The target is a uniaxial stress of −20.0 GPa for SiC (wurtzite), within 2.0 GPa. To find the strain along [0001] under uniaxial stress that gives it, runs with Tersoff in LAMMPS were made. At present, runs can be set up at -3, -1.5, +1.5 and +3 % only.

At −1.5 %, the first run gives −8.6 GPa.

So far the value is too high. Since more stretching needs more tensile stress, the next setting lies on the side that corrects this, and −3 % gives −21.3 GPa.

With this, the search is complete after two runs.